The search described below seeks the pressure at which SrF2 (fluorite) has a minimum direct gap of 7.746 eV, within 0.030 eV, with every run done with MS2 in VASP 6.6.1. Runs are available at 0, 3, 6 and 12 GPa and at no other settings, which means the setting in question can only be one of these.

The search begins at 0 GPa, where the result is 7.359 eV. The first run sat at one end of the available settings, and its value came out too low. That left settings on one side only, so the search moved to 3 GPa, which gave 7.564 eV. Drawing a straight line through the two most recent points puts the target at roughly 5.7 GPa, and the run at 6 GPa, the nearest available setting, yields 7.741 eV. Since the value is within the tolerance, the search ends at this run, having used three runs in total.